This section searches 15 films with (111) faces for a surface energy of 1.28 J/m², with a tolerance of 0.07 J/m². The calculations use PET-OMat-S in UPET and proceed candidate by candidate. The mean nearest-neighbour distance of each candidate has been calculated before. The table that follows reports these results.

<table>
<tr><th>candidate</th><th>crystal structure</th><th>film</th><th>mean nearest-neighbour distance (Å)</th></tr>
<tr><td>Al3Co(111)</td><td>Cu3Au type</td><td>6.5 Å</td><td>2.589</td></tr>
<tr><td>Al3Cu(111)</td><td>Cu3Au type</td><td>9.1 Å</td><td>2.689</td></tr>
<tr><td>PdSb2(111)</td><td>Pa-3</td><td>3.7 Å</td><td>2.822</td></tr>
<tr><td>In2Au(111)</td><td>antifluorite</td><td>7.5 Å</td><td>2.861</td></tr>
<tr><td>La3In(111)</td><td>Cu3Au type</td><td>5.9 Å</td><td>3.357</td></tr>
<tr><td>Al2Pt(111)</td><td>antifluorite</td><td>6.8 Å</td><td>2.518</td></tr>
<tr><td>MnPt3(111)</td><td>Cu3Au type</td><td>11.3 Å</td><td>2.742</td></tr>
<tr><td>Pd(111)</td><td>fcc</td><td>17.9 Å</td><td>2.783</td></tr>
<tr><td>FeNi3(111)</td><td>Cu3Au type</td><td>10.2 Å</td><td>2.466</td></tr>
<tr><td>Mn3Ge(111)</td><td>Cu3Au type</td><td>8.3 Å</td><td>2.555</td></tr>
<tr><td>TiPt3(111)</td><td>Cu3Au type</td><td>11.3 Å</td><td>2.708</td></tr>
<tr><td>Fe3Ge(111)</td><td>Cu3Au type</td><td>4.1 Å</td><td>2.472</td></tr>
<tr><td>Ni3Si(111)</td><td>Cu3Au type</td><td>4.0 Å</td><td>2.429</td></tr>
<tr><td>MnNi3(111)</td><td>Cu3Au type</td><td>6.1 Å</td><td>2.489</td></tr>
<tr><td>LiZn(111)</td><td>Fd-3m</td><td>7.1 Å</td><td>2.584</td></tr>
</table>

Among films with (111) faces, a larger mean nearest-neighbour distance has in earlier results mostly gone together with a lower surface energy. The search draws on this tendency. For Mn3Ge(111), the first candidate, the calculation yields 1.68 J/m². The value lies above the target. A larger mean nearest-neighbour distance is called for, and TiPt3(111), at 2.708 Å, gives 1.61 J/m². This is too high, so a crystal with a larger mean nearest-neighbour distance comes next. It is PdSb2(111), with a mean nearest-neighbour distance of 2.822 Å, and it gives 0.35 J/m². The straight line through the previous two results points to a mean nearest-neighbour distance of about 2.738 Å. The nearest candidate left is MnPt3(111), whose mean nearest-neighbour distance is 2.742 Å. The result is 1.56 J/m². By a linear estimate from the last two results, the target corresponds to a mean nearest-neighbour distance near 2.761 Å. The closest remaining candidate is Pd(111) (2.783 Å), which yields 1.27 J/m². This meets the target of 1.28 J/m² within the tolerance. The crystal sought has been found after five runs.